To find the strain along [010] under uniaxial stress at which the volume per atom of LiAg3Ir2O6 (C2/m) comes to 12.971 Å³ (within 0.009 Å³), I ran MACE-MPA-0 calculations in MACE 0.3.16. Keep in mind that calculations could only be done for -3, -2, -1 and 0 %.

The first run, at 0 %, gives 13.097 Å³. So far the result is too high, and stretching a crystal usually gives it more volume. That points to −1 %, and running it gave 13.036 Å³.

Drawing a straight line through the last two points puts the target near −2.1 %. At −2 %, the closest setting available, the result is 12.974 Å³. Close enough: the result is within tolerance, and three runs were needed in total.